### Finding a given density of states near the Fermi level among crystals of space group Immm that contain carbon

A density of states near the Fermi level of 0.146 states/eV per atom, within 0.010 states/eV per atom, is sought among 9 crystals of space group Immm that contain carbon. The density of states near the Fermi level of each candidate is obtained separately from a PBE calculation in VASP 6.6.1. The crystal structures used here had been relaxed beforehand with PBEsol.

The mean atomic mass of every candidate is already known and is listed below.

<table>
<tr><th>candidate</th><th>mean atomic mass (u)</th></tr>
<tr><td>Ta2VC3</td><td>74.81</td></tr>
<tr><td>Sc3CoC4</td><td>30.23</td></tr>
<tr><td>Zr3CN2</td><td>52.28</td></tr>
<tr><td>Ti4VCN4</td><td>31.04</td></tr>
<tr><td>Hf3C2N</td><td>95.58</td></tr>
<tr><td>ZrHf2C3</td><td>80.71</td></tr>
<tr><td>Hf2TiC3</td><td>73.48</td></tr>
<tr><td>Ti3CN2</td><td>30.60</td></tr>
<tr><td>Ta2NbC3</td><td>81.81</td></tr>
</table>

The choice is guided by earlier results for crystals of space group Immm that contain carbon, in which the density of states near the Fermi level mostly falls as the mean atomic mass rises.

The crystal Sc3CoC4 comes first, and its density of states near the Fermi level turns out to be 0.380 states/eV per atom. To bring the result down, a crystal with a higher mean atomic mass is needed, and ZrHf2C3, with a mean atomic mass of 80.71 u, gives 0.143 states/eV per atom. The answer is therefore ZrHf2C3, with 0.143 states/eV per atom, found in two runs.